The aim of this part was to find the share of Co replaced by Pt at which the volume per atom of Co5Ru2Si2Ge2 (P3m1) reached 12.98 Å³, within 0.10 Å³. To answer this, calculations were run with PBEsol in GPAW. Calculations could be done only for the settings 0, 20, 60, 80 and 100 %, and no values between or beyond these were available.

The search began at 100 %, with a result of 15.36 Å³. The value from the first run was too high, and that run had been made at one end of the range of settings. This left only settings on one side, and of these 60 % was run next, giving 14.41 Å³. The last step had not gone far enough, although the direction was correct. The next run, at 0 %, gave 12.41 Å³. The last two runs, joined by a straight line, pointed to about 17 %. Since the nearest available setting was 20 %, the run was made there. It gave 12.93 Å³. This was within the tolerance of the target, so the search ended.

For reference, the runs from this section were collected in the following table in the order they were made.

```
share replaced (%),volume per atom (Å³)
100,15.36
60,14.41
0,12.41
20,12.93
```